Using Quantum ESPRESSO with PBEsol, runs at several settings were made to find the pressure at which the lattice parameter a of Ba2TiNbO6 (P4/mmm) is 4.0164 Å, within 0.0030 Å. Only the settings 0, 2.5, 5, 7.5 and 10 GPa were available for the runs.

The first run, at 0 GPa, gives 4.0340 Å.

Physics gives a clear hint here: pressure usually shortens the lattice parameters. With the value too high, the next setting to try was 5 GPa, and it produced 3.9998 Å.

According to a straight line through the last two points, the target lies at about 2.6 GPa. The nearest setting that can be used is 2.5 GPa, which gives 4.0164 Å.

This is close enough to the target of 4.0164 Å, so the search ended after three runs.